## Biaxial strain in the (0001) plane needed to reach a target strain normal to the plane in Co9Mo (P-6m2)

We look for the biaxial strain in the (0001) plane at which the strain normal to the plane of Co9Mo (P-6m2) equals 1.055 %, allowing a tolerance of 0.100 %. The answer comes from calculations with PBEsol in the unnamed code. Keep in mind that runs exist only for -1.6, -0.8, +0.8 and +1.6 %, so the answer must be one of these settings.

We begin at +1.6 %, where the calculation gives −0.997 %. Because a crystal that is stretched in a plane usually gets thinner across it, a result that is too low tells us which side to search on. The next run uses +0.8 % and gives −0.510 %.

A linear estimate from the last two results puts the target near −1.77 %. We run the closest available setting, −1.6 %, and obtain 1.000 %. That result is close enough to the target of 1.055 %, and no further runs are needed.